### Which strain along [0001] under uniaxial stress gives Zn3Cd2Se2S3 (R3m) the mean nearest-neighbour distance we want?

Using Stillinger-Weber in LAMMPS 22 Jul 2025, I look for the strain along [0001] under uniaxial stress at which the mean nearest-neighbour distance of Zn3Cd2Se2S3 (R3m) equals 2.425 Å, within 0.001 Å. I can only run the calculations at 0, +0.8, +1.6 and +2.4 %, so the answer must be picked from these settings.

I start at 0 % and get 2.418 Å. The current result is too low. I use the fact that stretching a crystal usually moves its atoms apart to choose the side, and run +0.8 %. The result is 2.422 Å.

By a straight line through the two most recent points, the target lies at about +1.40 %. At +1.6 %, the closest setting I can use, I get 2.426 Å. Close enough: the search finishes here, after three runs in total.